This section describes a search for the strain along [100] under uniaxial stress that brings the transverse strain of FeNiPt2 (P4/mmm) to -0.20 %, with a tolerance of 0.04 %. All runs use MACE-MPA-0 in MACE. The available settings are limited to -1, -0.5, +0.5 and +1 %, and no runs are possible at other values.

The search is started at -1 %, where 0.43 % is found.

The next setting is -0.5 %, since the value so far is too high and a crystal that is stretched in one direction usually shrinks across it. The run with -0.5 % returns 0.21 %.

From a linear estimate based on the last two results, the target is expected near +0.43 %. The closest setting that can be used is +0.5 %, where -0.22 % is obtained.

The target is thereby met within the tolerance, so no further runs are made.